Calculations with EAM, performed in LAMMPS 22 Jul 2025, are used to find the strain along [110] under uniaxial stress at which Ni (fcc) has a density of 9.024 g/cm³, allowing a deviation of 0.004 g/cm³. Calculations are available only at the settings -2.25, -1.5, -0.75 and 0 %.

At 0 %, the first calculation yields 8.939 g/cm³.

The value so far is too low. Since stretching a crystal usually lowers its density, the next run used -0.75 %, which gave 8.966 g/cm³.

From the last two runs, a linear estimate puts the target at roughly -2.36 %. At -2.25 %, the nearest setting available, the result is 9.026 g/cm³.

This is close enough to the target of 9.024 g/cm³, and the search stops.